Screening crystals that contain titanium by mean nearest-neighbour distance

Among 10 crystals that contain titanium, the aim is to find one with a mean nearest-neighbour distance of 1.94 Å, within 0.03 Å, by calculating the mean nearest-neighbour distance with PET-OMat-S in UPET for one candidate after another.

For every candidate the mean atomic mass is already known, as listed below.

| candidate | mean atomic mass (u) |
|---|---|
| Ti2ZnNiO6 (R3) | 31.58 |
| TiSi2C3 (I-4m2) | 23.34 |
| Ti2NiRuSi2 (P2_1/m) | 51.94 |
| Ti2VMoN2 (Imm2) | 45.11 |
| Zr2HfTi2N5 (Immm) | 52.67 |
| TiFeSn (half-Heusler) | 74.14 |
| Ti4Si3Ge (P2/m) | 43.54 |
| Ti6SeS5 (P-6m2) | 43.87 |
| ZrTiVN3 (P3m1) | 38.68 |
| TiMoCN (R3m) | 42.46 |

For crystals that contain titanium, earlier results indicate that the mean nearest-neighbour distance is mostly larger where the mean atomic mass is higher. The search uses this as a guide. The first candidate is Zr2HfTi2N5, and its mean nearest-neighbour distance comes out as 2.20 Å. Next, because the value is too high, comes ZrTiVN3, whose mean atomic mass of 38.68 u is lower. Its result is 2.15 Å. With the result above the target, Ti2ZnNiO6 is chosen for its lower mean atomic mass of 31.58 u. It gives 1.92 Å. The crystal thus meets the target within the tolerance, and the search ended.